The goal is a lattice parameter a of 7.35 Å for La4InSi4Sn (P4/m), with a tolerance of 0.01 Å, and the setting we vary is the pressure. Each run is a PBE calculation in VASP 6.6.1. Runs exist for 0, 1.5, 3, 4.5 and 6 GPa. Those are the only settings we can pick from.

We start at 0 GPa and get 7.57 Å. The value so far is too high. We know that pressure usually shortens the lattice parameters, so the next setting should lie on the side that corrects this. That points to 3 GPa, which gives 7.41 Å. If we draw a straight line through the last two runs, it reaches the target at about 4.1 GPa. The nearest setting we can use is 4.5 GPa, and that gives 7.34 Å. This result is within the tolerance, which ends the search.